We search 10 crystals of space group I-4 for a crystal with a formation energy of −0.30 eV/atom, accepting deviations up to 0.04 eV/atom. Each candidate is calculated separately with PBEsol in VASP 6.6.1. Earlier calculations provide the mean nearest-neighbour distance for every candidate, and these values are collected in the table below.

```
candidate,mean nearest-neighbour distance (Å)
GeSnTe4,2.64
InAu2BSe4,2.27
MgZnSi2As4,2.40
AlGaCdTe4,2.66
GeSnS4,2.26
GeSnSe4,2.40
MgZnSn2Sb4,2.71
ScHf2TaO8,2.00
VCu4O4,1.88
ZnIn2Te4,2.70
```

For crystals of space group I-4, earlier results indicate that a larger mean nearest-neighbour distance mostly comes with a higher formation energy, so the next candidate is picked accordingly. The calculation for ScHf2TaO8, the first candidate, yields −3.43 eV/atom. Because the last result is too low, we move to ZnIn2Te4, whose mean nearest-neighbour distance of 2.70 Å is larger. The calculation yields −0.32 eV/atom. The crystal therefore matches the target within the tolerance and is the one the search was looking for.